Crystals of space group P6_3/mcm screened for a given volume per atom

Among 12 crystals of space group P6_3/mcm, we looked for a crystal with a volume per atom of 13.61 Å³, within 0.60 Å³. Each candidate was calculated separately with PBE in VASP.

The known mean atomic mass of each candidate is given below.

```
candidate   mean atomic mass (u)
Sm3VBi5                   171.88
Cr3Mo2Ge3C                 64.20
Zr5Ni3B                    71.45
Nb5N6                      49.87
Ba6GaN5                    80.31
Ho5NiAg3                  134.11
Zr3Ti2Si3                  56.71
Zr2V3Pb4                  129.34
Zr5NiSb3                   97.79
Mn5CuBi3                  107.24
La5Bi3                    165.19
V5Sb3P                     72.33
```

The choice of the next candidate followed earlier results for crystals of space group P6_3/mcm, in which a higher mean atomic mass was mostly accompanied by a larger volume per atom. First, Zr5NiSb3 was calculated, giving a volume per atom of 20.79 Å³. That was too high, so a crystal with a lower mean atomic mass came next: Nb5N6, whose mean atomic mass was 49.87 u. It gave 11.18 Å³. A linear estimate based on the last two results gave a mean atomic mass of about 61.99 u. Cr3Mo2Ge3C, with 64.20 u, came nearest of the candidates left and gave 13.40 Å³. With this result close enough to 13.61 Å³, the search among the crystals was complete.